Calculations with PBEsol in GPAW 26.7.0 determine at which biaxial strain in its plane the film height of Ga2AgSbS5 (single layer) comes to 12.345 Å within 0.020 Å. The available settings are limited to -1, 0, +1 and +2 %.

At 0 %, the first calculation yields 12.601 Å. The result lies above the target, so we probe +2 % to see which way the value moves. This run gives 12.341 Å. The search therefore ends after two runs, since the result falls within the tolerance. An interpolation between the runs places exactly 12.345 Å at about +1.97 %.